The goal is to find the biaxial strain in the (001) plane that gives ZrSi2GeO8 (C2/m) an effective hole mass of 1.57 mₑ, within 0.01 mₑ. Calculations with PBEsol in CP2K 2026.2 are used for this. The calculations can only be done at 0, +0.8, +1.6 and +2.4 %.

The search begins at 0 %. Here the result is 1.51 mₑ.

The first result, taken at the outermost setting, was under the target. The search can only move one way from there, so +1.6 % followed, giving 1.57 mₑ.

The target of 1.57 mₑ is met within the tolerance. The search took two runs.